Determination of the biaxial strain in the (001) plane at which YFe2Ge2 (I4/mmm) attains a prescribed volume per atom

For YFe2Ge2 (I4/mmm), the biaxial strain in the (001) plane is sought at which the volume per atom amounts to 15.72 Å³, with a tolerance of 0.01 Å³. Calculations with PBEsol in VASP serve to find it. The settings open to calculation are restricted to 0, +0.75, +1.5 and +2.25 %.

At 0 %, the first run yields 15.48 Å³. Because the current result is too low and stretching a crystal usually gives it more volume, the search proceeds to +0.75 %. The value found there is 15.55 Å³. From a straight line through the two most recent results, the target is expected at about +2.57 %. At +2.25 %, the closest setting available, 15.72 Å³ is obtained. The deviation from the target of 15.72 Å³ is within the tolerance, so the search stops here, after three runs in all.